Searching crystals that contain molybdenum for one with the wanted density

The question was which of these 11 crystals that contain molybdenum reaches a density of 11.6 g/cm³, give or take 0.2 g/cm³. I worked through them one by one with EAM in LAMMPS. These are the candidates, each with its known mean atomic mass:

| candidate | mean atomic mass (u) |
|---|---|
| TiTa3Mo4 (Cmm2) | 121.8 |
| Pd7PtMo4 (C2) | 110.3 |
| WMo (Pmm2) | 139.9 |
| AlNiWMo (F-43m) | 91.4 |
| WMo6 (C2/m) | 108.5 |
| TaWMo (Cmmm) | 153.6 |
| FeMo (CsCl type) | 75.9 |
| TiMo2 (cubic Laves) | 79.9 |
| Ta3Mo2 (Fmmm) | 146.9 |
| TaMo3 (P4/mmm) | 117.2 |
| TaCoMo (P3m1) | 111.9 |

I chose with one rule in mind: for crystals that contain molybdenum, earlier results show the mean atomic mass and the density mostly rise together, so a higher mean atomic mass points to a higher density. The first crystal I calculated was TaWMo, which gave 15.5 g/cm³. That was too high. I tried TaCoMo next, with a mean atomic mass of 111.9 u, which is lower, and found 12.3 g/cm³. The last two points, on a straight line, suggest a mean atomic mass of about 102.8 u. Among those left, WMo6 is nearest with 108.5 u. It came out at 11.5 g/cm³. So this one fits, and I did not need to look further.